Finding a crystal with a given minimum direct gap among crystals of space group P-43m

The question is which of 10 crystals of space group P-43m has a minimum direct gap of 1.002 eV, within 0.060 eV. It is answered by calculating the minimum direct gap of the candidates one by one, with PBEsol in SIESTA 5.4.2. The formation energy of each candidate is known from earlier calculations and is listed in the following table.

<table>
<tr><th>candidate</th><th>formation energy (eV/atom)</th></tr>
<tr><td>Cd4TeSe3</td><td>−0.4844</td></tr>
<tr><td>Al4Sb3As</td><td>−0.1882</td></tr>
<tr><td>Cs4SnS4</td><td>−1.1626</td></tr>
<tr><td>Si3Ge5</td><td>0.0170</td></tr>
<tr><td>Zn4Se3S</td><td>−0.6414</td></tr>
<tr><td>Ga3InN4</td><td>−0.5497</td></tr>
<tr><td>Mg4TeSe3</td><td>−1.1155</td></tr>
<tr><td>Cd4SeS3</td><td>−0.6301</td></tr>
<tr><td>Si3C5</td><td>0.1551</td></tr>
<tr><td>YGa3N4</td><td>−0.8593</td></tr>
</table>

The choice of candidates can be guided by earlier results for crystals of space group P-43m. In those, the minimum direct gap was mostly smaller when the formation energy was higher.

The calculation is first made for YGa3N4, giving 1.881 eV. The result lies above the target. For this reason Al4Sb3As is taken next, as its formation energy is higher (−0.1882 eV/atom). A value of 0.931 eV is obtained. A lower formation energy should bring the value up, so Ga3InN4 is chosen, with −0.5497 eV/atom. Its result is 0.996 eV. This crystal is therefore the one that was looked for, and the search is complete.